Finding, among crystals that contain hafnium, a crystal that meets a required band gap

The task is to find one of 14 crystals that contain hafnium whose band gap is 5.5 eV, within 0.2 eV. The band gap is obtained from calculations with rSCAN in Quantum ESPRESSO 7.5, made for a single candidate at a time. All structures had first been relaxed with PBEsol, and the present calculations were carried out on these relaxed structures.

The table below lists the mean atomic mass, already known, for each of the candidates.

| candidate | structure | mean atomic mass (u) |
|---|---|---|
| ZrHfSi2O8 | I-4m2 | 38 |
| HfSi | Cmmm | 103 |
| HfSiO4 | I4_1/amd | 45 |
| HfCrMo2 | P2/m | 106 |
| ZrHfN2 | P-6m2 | 74 |
| K2HfF6 | C2/c | 41 |
| Sr2HfTiO6 | Fm-3m | 50 |
| Sr2ZrHfO6 | Amm2 | 54 |
| Li8HfO6 | R-3 | 22 |
| Y2Hf2O7 | Fd-3m | 59 |
| ZrHfSi2O8 | Pm | 38 |
| HfN | rock salt | 96 |
| Hf2Ti5N7 | Immm | 50 |
| Hf2Nb3C2N3 | C2/m | 70 |

Earlier results for crystals that contain hafnium show that those with a higher mean atomic mass mostly have a smaller band gap. This guides the choice among the candidates.

1. For the first candidate, Hf2Nb3C2N3, the band gap is found to be 0.0 eV.
2. Since the result falls short of the target, we turn to a lower mean atomic mass and take ZrHfSi2O8 (I-4m2), with 38 u, which gives 5.5 eV.

With this value inside the tolerance, the crystal in question has been found.